Which pressure yields a mean nearest-neighbour distance of 2.365 Å (within 0.002 Å) for Si3Ge5 (P3m1)? We answer with Tersoff calculations in LAMMPS. Only 0, 2, 4 and 6 GPa are available as settings for the runs.

A first run at 0 GPa returns 2.399 Å. We know that pressure usually brings the atoms closer together. With the current value too high, this points to 4 GPa, which yields 2.365 Å. With this run the target 2.365 Å is met within the tolerance. The search is complete after two runs.